Using VASP with r2SCAN, we search for the share of Be replaced by Cd at which the mean nearest-neighbour distance of BeSe (zinc blende) equals 2.29 Å within 0.02 Å. The runs are restricted to 0, 25, 50, 75 and 100 %, and no other settings can be used.

The first calculation is made at 75 % and gives 2.42 Å. Since the value is too high and one run cannot indicate the direction, we try 25 % next. This gives 2.32 Å. A straight line through the last two runs reaches the target at about 10 %. The nearest available setting is 0 %, which gives 2.24 Å. Between 0 % and 25 % the result passes through 2.29 Å, but neither setting gives a value within the tolerance. The nearer one is 25 %, with 2.32 Å. On a straight line between the two results, the target would sit at approximately 16 %.